Calculations with PET-MAD-S 1.6 in UPET are used to locate the share of P replaced by N at which the maximum zone-centre vibration frequency of Ga5AsP4 (Cm) equals 591.14 cm⁻¹ to within 3.00 cm⁻¹. Runs are available only at 25, 50, 75 and 100 %.

Run 1 at 25 %: 552.07 cm⁻¹. The first result, obtained at the outermost setting, is under the target. All remaining settings therefore lie in one direction, and the next run, with 75 %, gives 597.84 cm⁻¹.

Since the runs at 25 % and 75 % bracket the target, 50 % is tried next and gives 589.17 cm⁻¹. This is within the tolerance, and the search ends. Between the runs, the interpolated setting for exactly 591.14 cm⁻¹ is about 55.7 %.